Pressure as a control parameter for the volume per atom of TiPbSO2 (P4/mmm)

This section determines which pressure brings the volume per atom of TiPbSO2 (P4/mmm) to 14.30 Å³ within 0.04 Å³, using PBEsol in GPAW. Calculations are available only at 0, 2.5, 5 and 7.5 GPa.

The initial run is made at 0 GPa and gives 15.11 Å³. So far the value is too high. It is known that pressure lowers the volume per atom. The next run accordingly used 5 GPa and obtained 14.55 Å³. A straight line through the last two runs reaches the target at about 7.2 GPa. The nearest available setting is 7.5 GPa, which gives 14.31 Å³. This meets the target 14.30 Å³ within the tolerance, and no further run is needed.